At which strain along [001] under uniaxial stress does the transverse strain of NaLiCu2Se2 (P4mm) come to 0.79 %, within 0.07 %? This is answered with calculations in VASP 6.6.1, using PBEsol. Runs can be carried out at -3, -1.5, +1.5 and +3 % and at no other settings.

A first calculation at +3 % yields -0.63 %.

The last value was too low. It is known that a crystal that is stretched in one direction usually shrinks across it. We therefore try -1.5 %. With this setting the result is 0.37 %.

By a linear estimate, the target lies at about -3.4 %. We take the nearest available setting, -3 %. The result is 0.79 %.

That meets the target of 0.79 %. No further runs are needed.